We now ask which of 14 films that contain magnesium has an electron affinity of 4.10 eV, within 0.06 eV. The electron affinity is calculated with HSE06 in VASP 6.6.1, one candidate at a time. Before these calculations, the structures were relaxed with a different method, PBEsol.

The table below summarizes the band gap of each candidate, taken from earlier calculations.

\begin{tabular}{lrrr}
\hline
candidate & crystal structure & film & band gap (eV) \\
\hline
Mg3Hg2SeS4(11-20) & R3m & 6.2 Å & 2.62 \\
Mg3P2(0001) & P-3m1 & 13.0 Å & 2.43 \\
MgZnCd2S4(11-20) & P3m1 & 10.0 Å & 3.20 \\
MgZn2S3(11-20) & P3m1 & 3.9 Å & 4.06 \\
MgGeN2(11-20) & P3m1 & 6.4 Å & 2.25 \\
MgZnSe2(11-20) & P3m1 & 4.1 Å & 3.91 \\
MgSn2Br6(10-10) & P-31m & 12.3 Å & 2.89 \\
MgTe(11-20) & wurtzite & 16.0 Å & 3.41 \\
CaMgTe2(11-20) & P3m1 & 11.8 Å & 3.24 \\
Mg3Te2S(11-20) & P-3m1 & 6.0 Å & 0.68 \\
Mg2AsCl(11-20) & R3m & 4.4 Å & 2.38 \\
MgGeAs2(110) & I-42d & 10.6 Å & 1.53 \\
MgCdSnO4(010) & – & 10 Å, Mg at the surface & 2.83 \\
MgZnHgTe3(11-20) & P3m1 & 4.5 Å & 2.82 \\
\hline
\end{tabular}

In earlier results for films that contain magnesium, crystals whose band gap is larger mostly have an electron affinity that is smaller. This gives us a reasonable order in which to try the candidates. The calculation for Mg3P2(0001) comes first and gives 1.83 eV. That lies below the target, so we look for a smaller band gap. The choice is Mg3Te2S(11-20), whose band gap is 0.68 eV, and the result is 4.20 eV. That lies above the target, so we look for a larger band gap. The choice is MgGeAs2(110), whose band gap is 1.53 eV, and the result is 4.11 eV. Since this falls within the tolerance, this crystal is the answer, found after three runs.